# Screening crystals of three elements for a chosen transverse speed of sound

Let us find, among 14 crystals of three elements, one whose transverse speed of sound is 4.1 km/s within 0.1 km/s. We calculate the candidates one by one with AM05 in Quantum ESPRESSO 7.5.

We start from the mean nearest-neighbour distance of the candidates, which earlier calculations provide:

| candidate | mean nearest-neighbour distance (Å) |
|---|---|
| VFeBi (half-Heusler) | 2.53 |
| CsGeBr3 (cubic perovskite) | 2.99 |
| CaLiP (P-62m) | 2.74 |
| TiCO4 (F-43m) | 1.45 |
| BaGeO3 (Amm2) | 1.96 |
| CsGeI3 (cubic perovskite) | 3.19 |
| LuYO3 (P3m1) | 2.22 |
| Li2AlPd (F-43m) | 2.62 |
| CsGeCl3 (cubic perovskite) | 2.85 |
| MgCdSe2 (P-4m2) | 2.60 |
| MgCdTe2 (P-4m2) | 2.81 |
| Li2AlPt (F-43m) | 2.59 |
| VFeP (half-Heusler) | 2.28 |
| ZrCoAs (half-Heusler) | 2.50 |

To choose the next candidate, we use a trend from earlier results for crystals of three elements: where the mean nearest-neighbour distance is larger, the transverse speed of sound is mostly lower.

1. First up is MgCdTe2, with a result of 1.7 km/s.
2. This is too low, so a crystal with a smaller mean nearest-neighbour distance is chosen next: TiCO4, with a mean nearest-neighbour distance of 1.45 Å. It gives 4.1 km/s.

So this crystal is the one we were looking for.